The question here is at which pressure the minimum direct gap of Al2GaBN4 (Pm) reaches 4.941 eV, within 0.020 eV. We answer it with HSE06@PBE calculations in GPAW. We started from structures that had been relaxed with PBE. Only the following settings are available for runs: 0, 3, 6 and 12 GPa.

To begin, we calculate at 0 GPa. The result is 4.499 eV. With the first run at the end of the range already too low, every remaining candidate lies on one side. The workflow picks 3 GPa and obtains 4.617 eV. A linear estimate from the last two runs suggests 11.2 GPa. The nearest setting on offer is 12 GPa, and it gives 4.931 eV. That meets the target: at 12 GPa, the value is 4.931 eV. The search took three runs.